# Search among crystals that contain selenium for a specified minimum direct gap

Among 11 crystals that contain selenium, a crystal with a minimum direct gap of 1.02 eV ± 0.03 eV is sought. Candidates are calculated one after another using the unnamed plane-wave code at the r2SCAN level. Prior to these calculations, the structures had been relaxed using rVV10.

The mean atomic mass of each candidate is already known and is listed below.

| candidate | mean atomic mass (u) |
|---|---|
| Sn2SeS (Amm2) | 87.1 |
| ZrPt3Se4S4 (P2/m) | 93.4 |
| Pt3SnSe4S4 (P2/m) | 95.7 |
| GeSnTeSe (Pm) | 99.5 |
| SnPbTeSe (R3m) | 133.1 |
| W2Te3Se (P3m1) | 138.2 |
| WMo3Te3Se5 (P3m1) | 104.1 |
| GeSnSe2 (Pmn2_1) | 87.3 |
| Sn3Se2S4 (P-3m1) | 71.4 |
| ZrSeS (Cm) | 67.4 |
| Sc2TeSe2 (R-3m) | 75.1 |

Among crystals that contain selenium, a higher mean atomic mass has mostly been found together with a smaller minimum direct gap in earlier results, and the search is guided accordingly.

Starting with ZrPt3Se4S4, a value of 0.66 eV was obtained. As the last result is too low, Sc2TeSe2, with a lower mean atomic mass (75.1 u), was calculated next and gave 1.74 eV. Joining the last two results by a straight line, the target corresponds to a mean atomic mass of approximately 87.3 u. The calculation for GeSnSe2, the nearest remaining candidate at 87.3 u, gave 1.02 eV. A suitable crystal has been found in GeSnSe2, with 1.02 eV, after three runs in total.